The question here is at which biaxial strain in the (100) plane the density of NaFeO2 (C2/m) comes within 0.01 g/cm³ of 4.09 g/cm³. I answered it with PBE calculations in GPAW. The answer has to come from runs at 0, +0.8, +1.6 and +2.4 %, as I cannot run at any other setting.

The first run, at 0 %, gives 4.22 g/cm³. The current value is too high. From physics, stretching a crystal usually lowers its density. The next setting is therefore +0.8 %, and there the value is 4.17 g/cm³. A straight line through the two latest runs points to about +2.08 %. The nearest available setting is +2.4 %, where I obtained 4.09 g/cm³. That result lies close enough to the target of 4.09 g/cm³, and the search stops after three runs.